Goal: find among 10 crystals that contain bismuth a crystal whose band gap is 0.5 eV, within 0.1 eV. Each candidate was calculated separately with HSE06 in VASP 6.6.1. The crystal structures had been relaxed with r2SCAN+D3(BJ) before these calculations. We used the known mean atomic mass of the candidates, listed here.

| candidate | structure | mean atomic mass (u) |
|---|---|---|
| BiI | rock salt | 168 |
| BiI | P6_3/mmc | 168 |
| CuBiCl2O | Cmcm | 72 |
| LiBiSCl2 | Cmcm | 64 |
| Bi2S3 | Pnma | 103 |
| BiSbTe3 | R3m | 143 |
| Bi4Te3S3 | R3m | 131 |
| BiSbTe2Se | R3m | 133 |
| BiSb2AsS6 | Cm | 72 |
| BiSbSe3 | C2/m | 114 |

Earlier results for crystals that contain bismuth showed that those with a higher mean atomic mass mostly have a smaller band gap. This guided the choice of candidates. A first calculation for Bi4Te3S3 gave 0.7 eV. The value was above the target. We moved to a higher mean atomic mass and took BiSbTe3 (143 u), which gave 0.6 eV. This crystal met 0.5 eV, which ended the search after two runs.